Finding the biaxial strain in the (010) plane that gives Si2GeN4 (Cc) a wanted mean nearest-neighbour distance

The task in this entry is to find the biaxial strain in the (010) plane at which the mean nearest-neighbour distance of Si2GeN4 (Cc) comes to 1.7756 Å, with a tolerance of 0.0008 Å. I use PBE in GPAW. The available settings are limited to -1, -0.5, 0, +0.5 and +1 %. No other settings can be run.

I start at 0 % and obtain 1.7678 Å. The value so far is too low. Since stretching a crystal usually moves its atoms apart, I move to +1 %, which gives 1.7757 Å. This result lies close enough to 1.7756 Å, and the search ends after two runs.